The question is which of 9 point defects in crystals that contain scandium has a defect formation energy of 5.76 eV, within 0.30 eV. I calculated the defect formation energy for one candidate at a time, with SevenNet-0 in SevenNet 0.13.0. The outward shift of the neighbours of every candidate is already known from earlier calculations. I have listed them below.

```
candidate     crystal structure                                                       defect  mean outward shift of neighbours (Å)
YScInN3                    P3m1                                  Y vacancy, cell of 23 atoms                                   0.1
ScTaN2                 P6_3/mmc                                 Sc vacancy, cell of 31 atoms                                   0.1
ScAl5N6                      Cm                    N vacancy (site 1 of 6), cell of 35 atoms                                   0.0
ScZrHg6                   P-6m2            Zr-on-Hg antisite (site 1 of 2), cell of 24 atoms                                   0.0
ScZn3GaO6                   R3m            Ga-on-Zn antisite (site 3 of 3), cell of 33 atoms                                  −0.1
ScIn3O6                      R3                   In vacancy (site 3 of 3), cell of 29 atoms                                   0.2
Sc3BiTe3Se2S                  –  Se vacancy (next to 2 Bi and 4 Sc), sheet, cell of 19 atoms                                   0.0
LuScB2O6                    R-3                                  O vacancy, cell of 39 atoms                                  −0.2
Y2ScAlN4                    R3m                                 Sc vacancy, cell of 31 atoms                                   0.2
```

I went by a trend seen in earlier results for point defects in crystals that contain scandium. Those with a larger outward shift of the neighbours mostly have a higher defect formation energy.

The first candidate is the Ga-on-Zn antisite in ScZn3GaO6. Its defect formation energy comes out as −0.08 eV. That is too low. So the next candidate has a larger outward shift of the neighbours: the Y vacancy in YScInN3, at 0.1 Å. It gives 5.88 eV. That matches the target of 5.76 eV. The search ends with this crystal, after two runs.